**Finding the biaxial strain in its plane at which TlI (single layer) reaches a given electron affinity**

For TlI (single layer), the biaxial strain in its plane was sought at which the electron affinity equalled 1.995 eV to within 0.007 eV. The runs used PBE0@PBE in GPAW. Before these calculations, the structures had been relaxed with r2SCAN. Calculations could be carried out only at 0, +1.5, +3 and +4.5 %.

At 0 %, the first run gave 1.952 eV. A value that was too low came from the first run, which had used the setting at the end of the range. The search therefore continued with +1.5 % on the only side left, and this run gave 2.000 eV.

The tolerance was met at this point, and the search ended. Interpolated between the runs, the setting for exactly 1.995 eV was about +1.34 %.